Searching among crystals of three elements for a set value of mean nearest-neighbour distance

Among 13 crystals of three elements, which one has a mean nearest-neighbour distance of 2.00 Å? The tolerance is 0.03 Å. Candidates are calculated one after another with MACE-MPA-0 in MACE. The following table gives the mean atomic mass of all candidates. These values were available before the search.

| candidate | mean atomic mass (u) |
|---|---|
| AlCo2Cu (P-6m2) | 52.10 |
| YHO (Fddd) | 35.30 |
| Ti2AlMo (Heusler) | 54.67 |
| MnFe3N (Pm-3m) | 47.30 |
| SrRuO3 (cubic perovskite) | 47.34 |
| CuSnO3 (R3c) | 46.05 |
| SiGeO4 (P321) | 27.45 |
| LuTaO4 (I4_1/amd) | 69.99 |
| CoCu2Ag (Pmmm) | 73.47 |
| LuSc3O6 (R3) | 40.58 |
| SnPb2Se3 (I4/mmm) | 128.34 |
| MgZnO2 (Pna2_1) | 30.42 |
| NbVN2 (P321) | 42.97 |

The choice of candidates follows a trend seen in earlier results for crystals of three elements. In these, a higher mean atomic mass usually comes with a larger mean nearest-neighbour distance.

First, AlCo2Cu is calculated. The result is 2.49 Å.

This is too high. A crystal with a lower mean atomic mass is next: SiGeO4, with 27.45 u. It gives 1.67 Å.

A straight line through the last two results puts the target at a mean atomic mass of about 37.37 u. Of the crystals left, YHO comes nearest with 35.30 u, and it gives 2.21 Å.

The target is estimated at a mean atomic mass of about 32.25 u by a straight line through the last two points, and MgZnO2, with 30.42 u, is the closest remaining choice. It gives 1.99 Å.

This crystal meets the requirement. The search ends after four runs.